Locating a crystal with a specified minimum direct gap among crystals that contain germanium

This workflow searches 9 crystals that contain germanium for a minimum direct gap of 2.506 eV, accepting results within 0.070 eV. Each candidate is calculated in turn with WC in SIESTA. Structural relaxation was carried out separately, using PBE, before the properties were calculated. Below, the candidates are listed together with their mean atomic mass, which is known beforehand.

| candidate | structure | mean atomic mass (u) |
|---|---|---|
| SiGeSnO6 | P2 | 35.0 |
| Si2GeN4 | P2_1/m | 26.4 |
| Zr3Ge3N8 | R3 | 43.1 |
| Si3Ge3N8 | R-3m | 29.6 |
| Ge2SnTe2S | Cm | 91.9 |
| Sc2Ge2Te5 | Cm | 97.0 |
| Ge2N2O | Cmc2_1 | 37.9 |
| ZrGeO4 | P-4m2 | 38.0 |
| ZrSi2GeO8 | I-4m2 | 29.0 |

Earlier results for crystals that contain germanium show that those with a higher mean atomic mass mostly have a smaller minimum direct gap, and this guides the choice of the next candidate.

For the first candidate, Si2GeN4, the result is 3.640 eV. Since the value is too high, Zr3Ge3N8 is tried next because of its higher mean atomic mass of 43.1 u. Its result is 1.168 eV. A linear estimate from the last two results suggests a mean atomic mass of roughly 34.1 u. The nearest remaining candidate is SiGeSnO6, at 35.0 u, which yields 2.610 eV. The last two results, joined by a straight line, indicate a mean atomic mass of around 35.6 u. The closest candidate still available is Ge2N2O (37.9 u). Its result is 2.551 eV. This crystal meets the target of 2.506 eV, which concludes the search after four runs.